The aim of this part was to find the pressure at which the lattice parameter a of CaSnO3 (R3m) reached 5.60 Å, within 0.01 Å. To answer this, calculations were run with PBEsol in VASP 6.6.1. For this question, the available settings were 0, 4, 8 and 16 GPa, and each run used one of these values.

The first run, at 0 GPa, gave 5.68 Å. At this point the value was too high. From physics, pressure usually shortens the lattice parameters. Following this, 8 GPa was run next and gave 5.60 Å. This was within the tolerance of the target, so the search ended.